This page records a search for the pressure that brings the maximum zone-centre phonon frequency without LO shift of Co (hcp) to 382 cm⁻¹ (tolerance 4 cm⁻¹), using PET-OMat-S in UPET. The only settings available for runs are 0, 5, 10, 15 and 20 GPa.

I began with 0 GPa and got 264 cm⁻¹.

Since the starting setting was already an extreme one and the result was too low, I could only move in one direction. The next run, with 5 GPa, gives 339 cm⁻¹.

Drawing a straight line through the last two results puts the target near 7.9 GPa. So next is 10 GPa, giving 353 cm⁻¹.

From a linear estimate over the last two runs, the target should be near 20.4 GPa. The nearest setting I can use is 20 GPa: 381 cm⁻¹.

The target of 382 cm⁻¹ is met within the tolerance, and the search stops.